# Selecting from crystals of space group R-3m by density

Which of the 15 crystals of space group R-3m reaches a density of 7.9 g/cm³, within 0.3 g/cm³? To answer this, r2SCAN calculations in VASP are run for one candidate at a time.

The table below lists the mean atomic mass, already known, for each candidate.

\begin{tabular}{lr}
\hline
candidate & mean atomic mass (u) \\
\hline
Mg3Hg2O5 & 55.41 \\
LuSiO & 73.02 \\
K4HgP2 & 59.85 \\
Al3Ni & 34.91 \\
In4Br7 & 92.60 \\
CuAg & 85.71 \\
HgSbSe2 & 120.07 \\
NiRuSi4 & 45.35 \\
Si3C & 24.07 \\
LiAuCl2 & 68.70 \\
MgHgS2 & 72.25 \\
Sn2SeS & 87.11 \\
GaHO2 & 25.68 \\
Ti5CN4 & 30.74 \\
Hf2CN & 95.75 \\
\hline
\end{tabular}

In earlier results for crystals of space group R-3m, the density is mostly higher where the mean atomic mass is higher. This is used to choose the next candidate. The search opens with Sn2SeS, which gives 5.6 g/cm³. With the result too low, HgSbSe2 is chosen for its higher mean atomic mass of 120.07 u. It yields 7.7 g/cm³. This crystal is the one the search was looking for, found after two runs.